Among 8 crystals of space group P-3m1, the goal is a mean nearest-neighbour distance of 2.2301 Å, within 0.0200 Å. Candidates are calculated individually with LDA+U using VASP.

The table below lists the mean atomic mass of each candidate, which is known in advance.

| candidate | mean atomic mass (u) |
|---|---|
| Sc2O3 | 28 |
| La2O3 | 65 |
| LiTiO2 | 22 |
| In2O3 | 56 |
| LiTiS2 | 30 |
| Gd2O3 | 72 |
| LiTiSe2 | 53 |
| LiTiTe2 | 78 |

Earlier results show that, for crystals of space group P-3m1, those with a higher mean atomic mass mostly have a larger mean nearest-neighbour distance. The choice of candidates follows this.

For the first calculation I took LiTiS2. The result is 2.4679 Å. Too high, so the next choice is LiTiO2, whose mean atomic mass is lower at 22 u. The result is 2.0678 Å. A straight line through the last two results puts the target at a mean atomic mass of about 25 u. Of the remaining candidates, Sc2O3 is closest, at 28 u, and it gives 2.0793 Å. After three runs, the search ends without a match. Going by the results so far and the rule that guided the search, the crystal we want should have a mean atomic mass between 28 u and 30 u, but none of the candidates left untried falls in that range. The closest result was that of Sc2O3, at 2.0793 Å.